Runs with WC in SIESTA search for the biaxial strain in the (001) plane that brings the density of CaSiO3 (cubic perovskite) to 4.297 g/cm³, within 0.006 g/cm³. The available settings are -2.25, -1.5, -0.75 and 0 %, and nothing in between can be run.

Run one: 0 %, giving 4.182 g/cm³. The value so far is too low. Since stretching a crystal usually lowers its density, the next setting is −1.5 %. It gives 4.256 g/cm³. By a linear estimate, the target lies near −2.33 %. The next run uses the nearest setting, −2.25 %, and returns 4.294 g/cm³. Here the search ends, since the result is within the tolerance.

Every run mentioned so far is collected in the following table, first to last.

```
strain (%)  density (g/cm³)
0                     4.182
−1.5                  4.256
−2.25                 4.294
```